It was to be determined which of 10 crystals that contain nickel has a maximum atomic spin moment of 0.738 μB within 0.100 μB. Candidates were calculated one after the other using FLEUR at the revPBE level. Structural relaxation had been performed with PBEsol before the calculations reported here. For each candidate, the density of states near the Fermi level was determined in earlier calculations. These values are listed in the following table.

\begin{tabular}{lrr}
\hline
candidate & structure & DOS within 0.2 eV of the Fermi level (states/eV per atom) \\
\hline
Ni7Pd & Fm-3m & 1.562 \\
Mn2Ni5Pt & P4/mmm & 0.943 \\
Fe2NiPt & Pmmm & 0.598 \\
NiPtRhRu & Pmmm & 1.729 \\
MnFeNi3Pd3 & Pmm2 & 0.688 \\
Fe3Ni3C2 & C2 & 0.759 \\
Co2NiRh & P3m1 & 1.067 \\
FeNiPt2 & P4/mmm & 0.793 \\
FeNiPdPt & Pmmm & 0.823 \\
MnFeNi3Pt3 & Pmm2 & 0.659 \\
\hline
\end{tabular}

For crystals that contain nickel, it was found earlier that the maximum atomic spin moment is mostly smaller where the density of states near the Fermi level is higher. This trend is used in selecting candidates.

MnFeNi3Pd3 was calculated first, yielding a maximum atomic spin moment of 3.632 μB. A result above the target was obtained, so Ni7Pd was selected, having a higher density of states near the Fermi level of 1.562 states/eV per atom. The calculation gave 0.740 μB. This crystal meets the tolerance and is recorded as the result of the search, which required two runs.